At which biaxial strain in the (0001) plane does the minimum direct gap of MgZnO2 (R3m) come to 3.716 eV, within 0.004 eV? This question is addressed by GLLB-SC calculations performed with GPAW. Prior to these calculations, all structures were relaxed using PBE. The search is restricted to the discrete settings -1.6, -0.8, 0, +0.8 and +1.6 %.

An initial run at 0 % yields 3.775 eV. The value is too high. Since one run alone does not show which way to proceed, a further run is made at -1.6 %, which yields 3.801 eV. The last step moved in the wrong direction, so the next run is at +0.8 %, on the other side. It gives 3.747 eV. From a linear estimate through the last two points, the target should lie at roughly +2.18 %. At +1.6 %, the closest available setting, we obtain 3.715 eV. The target is reproduced within the tolerance, and the search terminates at this point.